### A search among lead-doped crystals for a chosen substitution energy

Among 14 lead-doped crystals, I looked for one with a substitution energy of 7.93 eV, within 0.30 eV, calculating the substitution energy with PBEsol in Quantum ESPRESSO for one candidate at a time. From earlier calculations, the distance to the site's neighbours of every candidate is already known. The values are as follows.

\begin{tabular}{lrrr}
\hline
candidate & crystal structure & defect & mean distance to neighbours (Å) \\
\hline
Li3N & P6/mmm & Pb-doped, cell of 32 atoms & 2.50 \\
ScAlO3 & R32 & Pb-doped, cell of 40 atoms & 2.29 \\
TlPt5Si & P4/mmm & Pb-doped, +2.25\% biaxial strain in the (001) plane, cell of 28 atoms & 2.90 \\
Ti2InN & P6\_3/mmc & Pb-doped, cell of 32 atoms & 3.01 \\
Al2InAs3 & P3m1 & Pb-doped, −1\% biaxial strain in the (0001) plane, cell of 24 atoms & 2.73 \\
Nb3In & Pm-3n & Pb-doped, cell of 32 atoms & 2.96 \\
GaInTe2 & R-3m & Pb-doped, cell of 28 atoms & 3.13 \\
TaB2 & P6/mmm & Pb-doped, cell of 24 atoms & 2.56 \\
Al2Ga3InN6 & Pm & Pb-doped, cell of 24 atoms & 2.21 \\
InF3 & R-3c & Pb-doped, cell of 32 atoms & 2.22 \\
Al3InO6 & R3 & Pb-doped, cell of 40 atoms & 2.25 \\
Li2AlAg & F-43m & Pb-doped, cell of 32 atoms & 2.82 \\
InGaZnO4 & R3m & Pb-doped, cell of 28 atoms & 2.16 \\
LiNbO3 & R-3 & Pb-doped, cell of 40 atoms & 2.42 \\
\hline
\end{tabular}

To choose the next candidate, I relied on earlier results for lead-doped crystals: those with a larger distance to the site's neighbours mostly show a lower substitution energy.

Starting with Pb-doped GaInTe2, I obtained a substitution energy of 0.23 eV.

To bring the value up, the next crystal needed a smaller distance to the site's neighbours. I took Pb-doped Al3InO6, with 2.25 Å, and the result was 8.01 eV.

This crystal is therefore the one sought, found after two runs.